The search looks among 10 crystals of space group Cm that contain carbon for one with a formation energy of 0.28 eV/atom ± 0.03 eV/atom. Candidates are calculated one by one with r2SCAN in VASP 6.6.1.

Values of volume per atom from earlier calculations are available for all candidates and are shown in the following table.

| candidate | volume per atom (Å³) |
|---|---|
| Si6Ge2Sn3C | 21.8 |
| SiSn3C2 | 19.5 |
| Si3Ge2Pb3C4 | 17.7 |
| ZrSi2Ge2C | 18.0 |
| GeSn6C | 28.3 |
| Si4PbC5 | 11.6 |
| Si2GeC5 | 9.5 |
| NbW2C3 | 10.8 |
| Hf8C3N3 | 13.6 |
| Si2GeSnC2 | 15.2 |

For crystals of space group Cm that contain carbon, earlier results indicate that the formation energy is mostly higher where the volume per atom is larger. The choice of candidates follows this trend.

We start with NbW2C3: -0.22 eV/atom.

To bring the value up, Si2GeSnC2 is chosen for its larger volume per atom of 15.2 Å³. It yields 0.29 eV/atom.

The search therefore ends: this is the crystal sought.